In this exercise we search among 14 crystals that contain nitrogen for one whose longitudinal speed of sound is 9.4 km/s within 0.3 km/s. Each candidate is calculated in turn with PBE in CP2K.

Earlier calculations give the volume per atom of each candidate, as listed in the table below.

\begin{tabular}{lr}
\hline
candidate & volume per atom (Å³) \\
\hline
BN (wurtzite) & 5.985 \\
Ca3PN (Pm-3m) & 21.081 \\
YScInN3 (P3m1) & 13.143 \\
B2PN (R3m) & 8.872 \\
InN (wurtzite) & 16.295 \\
Sr6BiAsN2 (Fm-3m) & 28.125 \\
Ge3N4 (Fd-3m) & 10.427 \\
Al2AsN (P3m1) & 16.405 \\
Ti4C3N (Pm-3m) & 10.027 \\
Sn3N4 (Fd-3m) & 13.981 \\
NbCrCN (P3m1) & 9.754 \\
Ti3TlN (Pm-3m) & 15.008 \\
GaBPN (P3m1) & 12.085 \\
Sr6BiSbN2 (Fm-3m) & 28.854 \\
\hline
\end{tabular}

Earlier results for crystals that contain nitrogen show that volume per atom and longitudinal speed of sound mostly move in opposite directions, so that a larger volume per atom tends to go with a smaller value of longitudinal speed of sound. We use this to guide the choice among the candidates. The search opens with Ge3N4, whose longitudinal speed of sound is 8.1 km/s. Since the result is too low, we choose B2PN, whose volume per atom of 8.872 Å³ is smaller. The calculation gives 12.2 km/s. The straight line through the two latest results meets the target at a volume per atom of about 9.934 Å³. Among the remaining crystals Ti4C3N, with 10.027 Å³, is closest, and its result is 10.2 km/s. We now check whether any candidate remains worth computing. The results collected so far, interpreted through the rule that guided the search, indicate that the wanted crystal has a volume per atom between 10.027 Å³ and 10.427 Å³. Among the untried candidates there is none with a volume per atom in that range, so the search for 9.4 km/s ends here after three runs. The closest value we reached was 10.2 km/s, belonging to Ti4C3N.